I sought the share of Ga replaced by Al at which the Young's modulus of HfZn3Ga3 (R-3m) comes to 134.6 GPa with a tolerance of 0.2 GPa, running HSE06 calculations in the unnamed code at several settings. Calculations are available only at the following settings: 0, 33.3, 66.7 and 100 %.

The run at 33.3 %, with which I began, gives 130.8 GPa.

That is too low, but from one point alone I cannot tell which direction raises it. I therefore tried 0 % and obtained 123.9 GPa.

On a linear estimate from the last two runs, the target lies at about 52 %. The next run was therefore at 66.7 %, which is as close as the settings allow, and it gives 134.1 GPa.

Since the last change brought the value closer but not close enough, I went further, to 100 %, where the result is 134.6 GPa.

This meets the target of 134.6 GPa within the tolerance, which concludes the search.